# Searching crystals of space group Immm for a wanted electronic permittivity

Among 14 crystals of space group Immm, we want one whose electronic permittivity comes to 6.702, within 0.200. The calculations use PBEsol in VASP, one candidate at a time. Before we start, it helps to look at the band gap of each candidate. These values come from earlier calculations:

| candidate | band gap (eV) |
|---|---|
| Hf3SiO8 | 2.7 |
| Na3BrCl2 | 4.4 |
| Na2PtS2 | 0.6 |
| Hf3SnO8 | 2.7 |
| Hf3GeO8 | 2.2 |
| Zr3TiO8 | 2.5 |
| Hf3TiO8 | 2.6 |
| Sc2TaNbO8 | 2.2 |
| HfTiGe2O8 | 1.5 |
| Si2SnCO8 | 2.7 |
| Mg3ZnF8 | 5.4 |
| Al2InN3 | 2.5 |
| Mg4ZnO5 | 3.2 |
| Al2BN3 | 2.4 |

To choose well, we use what earlier results show for crystals of space group Immm, namely that a larger band gap mostly comes with a lower electronic permittivity.

1. We begin with Hf3GeO8, and the result is 4.752.
2. Too low. So we look for a smaller band gap and choose Na2PtS2, at 0.6 eV. Its result is 6.636.

This crystal meets the target of 6.702, so no more candidates need to be checked. In total the search took two runs.